Calculations with PBEsol, carried out in SIESTA, were used to determine the pressure at which the effective electron mass of NaLaHf2O6 (Amm2) equals 0.721 mₑ within 0.007 mₑ. Before the present calculations, each structure was relaxed with PBE. The search is restricted to the computed settings, namely 0, 2, 4 and 6 GPa.

The search begins at 2 GPa, where the result is 0.757 mₑ. The value is higher than required. A second run, at 6 GPa, is needed to see which way it changes, and it gives 0.669 mₑ. From the last two points, a linear estimate puts the target at roughly 3.6 GPa. The nearest setting is 4 GPa, where the result is 0.720 mₑ. This is within the tolerance, and the search ends here.